This search targets a mean nearest-neighbour distance of 2.4481 Å, within 0.0006 Å, for ZrPtS4 (P2/m), varying the biaxial strain in the (100) plane. All runs use PBE+D3(BJ)-ATM in the unnamed code. Runs can be performed at -1.6, -0.8, 0, +0.8 and +1.6 %, and at no other setting.

The search starts at 0 %, with a result of 2.4526 Å. It is known that stretching a crystal usually moves its atoms apart. As the value was too high, the search moved to -0.8 %, and the result was 2.4497 Å. From a straight line through the two latest runs, the target lies at about -1.24 %. The nearest setting available is -1.6 %. It gives 2.4469 Å. The search ends without a match. The settings -1.6 % and -0.8 % are adjacent, and their results bracket the target of 2.4481 Å, yet both fall outside the tolerance. The closest result, 2.4469 Å, belongs to -1.6 %. A straight line between the two results meets the target at approximately -1.26 %.

For reference, the runs are tabulated below in the order in which they were made.

```
strain (%)	mean nearest-neighbour distance (Å)
0	2.4526
-0.8	2.4497
-1.6	2.4469
```